Finding the biaxial strain in the (10-10) plane that gives Li7NbO6 (R3) a chosen minimum direct gap

We want the minimum direct gap of Li7NbO6 (R3) to come to 4.023 eV, within 0.006 eV, and ask which biaxial strain in the (10-10) plane achieves this. The answer comes from PBEsol calculations in VASP. The choice is restricted to 0, +1, +2 and +3 %, since these are the only settings at which a run can be made.

At 0 %, the starting point, the result is 4.053 eV. An extreme setting was used first, and it produced a value above what we want. The search can only go one way from there. The next run, with +2 %, gives 3.982 eV. Drawing a straight line through the last two results, we expect the target at roughly +0.8 %. We run at +1 %, the closest available setting, and obtain 4.025 eV. This is within the tolerance, and the search ends here after three runs.